**Which share of In replaced by Ga gives ZnIn2Te4 (I-4) the volume per atom we want?**

At which share of In replaced by Ga does the volume per atom of ZnIn2Te4 (I-4) reach 31.83 Å³, within 0.20 Å³? I answer this with PBEsol calculations in SIESTA 5.4.2. Keep in mind that the calculations cover just 0, 25, 50, 75 and 100 %. Values in between were not computed.

At 100 %, the first result is 30.36 Å³. My first run already used a setting at one end of the range, and its value came out too low. That leaves only settings on one side, so I try 75 % next. It gives 31.08 Å³.

By a straight line through the two most recent points, the target lies at about 49 %. At 50 %, the closest setting I can use, I get 31.77 Å³. The result lies within the tolerance, so I am done after three runs.